The task is to find the biaxial strain in the (010) plane at which the band gap of YSc3AlN5 (Cm) reaches 0.847 eV, within 0.004 eV. SCAN calculations in VASP provide the answer. The available runs cover -1, -0.5, 0, +0.5 and +1 % and no settings in between.

The first run, at 0 %, gives 0.803 eV. That lies below the target. One run cannot show which way to move, so the next run goes to +0.5 % and gives 0.821 eV. A linear estimate from the last two results points to roughly +1.22 %, so the next run goes to +1 %, the closest available setting, and returns 0.846 eV. This lies within the tolerance around the target of 0.847 eV, so the search stops after three runs.